Selecting a crystal by volume per atom from crystals of two elements

Among 13 crystals of two elements, one with a volume per atom of 10.83 Å³, within 1.00 Å³, was sought by calculating candidates in sequence with VASP and r2SCAN+SOC. The candidates and their known mean atomic masses are as follows.

| candidate | mean atomic mass (u) |
|---|---|
| SnO (P4/nmm) | 67.4 |
| InSb (zinc blende) | 118.3 |
| SnSe2 (CdI2 type) | 92.2 |
| GaN (zinc blende) | 41.9 |
| ZrO2 (fluorite) | 41.1 |
| ZnSe (zinc blende) | 72.2 |
| CsCl (CsCl type) | 84.2 |
| CsBr (CsCl type) | 106.4 |
| GaAs (zinc blende) | 72.3 |
| NaI (rock salt) | 74.9 |
| SnTe (rock salt) | 123.2 |
| KBr (rock salt) | 59.5 |
| CdTe (zinc blende) | 120.0 |

Earlier results for crystals of two elements show that those with a higher mean atomic mass mostly have a larger volume per atom, and I used this to guide the choice.

I began with CdTe, which gave 35.28 Å³. As the result was above the target, the next candidate needed a lower mean atomic mass. GaN, with 41.9 u, gave 11.44 Å³. That places the crystal within the tolerance, and the search among the candidates ended there.